Which of 13 crystals of two elements has a band gap of 4.116 eV, within 0.200 eV? To find out, I calculated the band gap with PBE0 in VASP 6.6.1 for one candidate after another. All structures come from an earlier relaxation with PBEsol, and I used them as they were.

Here are the candidates with their mean atomic mass, which I had before the search.

| candidate | mean atomic mass (u) |
|---|---|
| ZnSe (wurtzite) | 72.18 |
| KH (rock salt) | 20.05 |
| TiO2 (P3_121) | 26.62 |
| Na2S3 (Cmc2_1) | 28.43 |
| TiO2 (P4_2/mnm) | 26.62 |
| NbTe4 (P4/mcc) | 120.66 |
| ZnS (zinc blende) | 48.72 |
| BN (wurtzite) | 12.41 |
| NbP (I4_1md) | 61.94 |
| Si5Sn3 (Cm) | 62.07 |
| AlH3 (R-3c) | 7.50 |
| Si5Ge (I-4m2) | 35.51 |
| Na3Sb (P6_3/mmc) | 47.68 |

Among crystals of two elements, the earlier calculations mostly pair a higher mean atomic mass with a smaller band gap. I applied this rule only to crystals of two elements when choosing the next candidate.

I calculated TiO2 (P3_121) first. The result was 5.744 eV. Since the result was too high, the next candidate needed a higher mean atomic mass. I chose ZnS, with 48.72 u, and got 4.159 eV. The value is close enough to 4.116 eV, so this crystal is the one I wanted, found after two runs.